**Finding the pressure that gives BeTe (zinc blende) the wanted band gap**

For BeTe (zinc blende), the band gap should come to 1.66 eV, within 0.01 eV, and the task is to find the pressure that does this. Calculations are made with LDA in Quantum ESPRESSO. Runs are possible only at the following settings: 0, 2, 4 and 6 GPa.

The run at 0 GPa comes out at 1.74 eV.

The starting point was the extreme setting, and the value it produced was too high. Because no setting lies further out, the remaining candidates are all on one side. Running 2 GPa gives 1.66 eV.

The result is within the tolerance, so no further runs are needed. The search took two runs in total.